**Using the share of Cd replaced by Ga to bring the volume per atom of NaCd3 (Fm-3m) to a chosen value**

We used MACE with MACE-MPA-0 to work out which share of Cd replaced by Ga gave NaCd3 (Fm-3m) a volume per atom of 22.22 Å³, allowing 0.20 Å³ either way. Only the settings 0, 33.3, 66.7 and 100 % are admissible for the calculations.

We opened with a run at 100 %. It returned 20.42 Å³. That first run, at the outermost setting, gave a value that was too low. Nothing lay past it, so we went the other way to 66.7 %, and the result was 21.66 Å³. We were moving the right way without getting there yet, so we pushed on to 0 % and got 23.32 Å³. We drew a straight line through the last two points, which hit the target near 44 %. We ran at 33.3 %, the closest setting we had, and got 22.63 Å³. We had bracketed 22.22 Å³ between the neighbouring settings 33.3 % and 66.7 %, but both results missed it by more than the tolerance. 33.3 % was the closer, with 22.63 Å³. If we drew a straight line between the two, it met the target at around 47 %.